This workflow searches 13 crystals of space group P3m1 for one whose minimum direct gap equals 2.624 eV to within 0.100 eV, calculating candidates one after another with PW91 in GPAW. Each candidate's formation energy has been calculated before, and the table below summarizes these results.

\begin{tabular}{lr}
\hline
candidate & formation energy (eV/atom) \\
\hline
YScAlN3 & -1.5023 \\
ScGaN2 & -1.0137 \\
Cd2SeS & -0.6461 \\
ScAlGaN3 & -1.0167 \\
YScO3 & -3.5262 \\
GaBP2 & -0.1262 \\
HfSiC2 & -0.1180 \\
LaYO3 & -3.4959 \\
ZrSiC2 & -0.0984 \\
ZnCd2SeS2 & -0.6634 \\
AlGa2P3 & -0.5077 \\
GaInN2 & -0.1116 \\
ScGaAsP & -0.6416 \\
\hline
\end{tabular}

In earlier results for crystals of space group P3m1, crystals whose formation energy is higher mostly have a minimum direct gap that is smaller, which serves as a guide for the selection.

Starting the search, Cd2SeS is calculated first and gives 0.653 eV.

The result falls short of the target, so the search moves to YScAlN3, whose formation energy of -1.5023 eV/atom is lower. It gives 1.563 eV.

This is too low, so the next candidate should have a lower formation energy. The choice is LaYO3, whose formation energy is -3.4959 eV/atom, and it gives 4.457 eV.

With the results in hand, the search comes to an end without a crystal that fits. Both the guiding rule and the values so far indicate a formation energy between -3.4959 eV/atom and -1.5023 eV/atom for the wanted crystal, but the untried candidates all fall outside that range. The best approach to 2.624 eV was YScAlN3's, at 1.563 eV.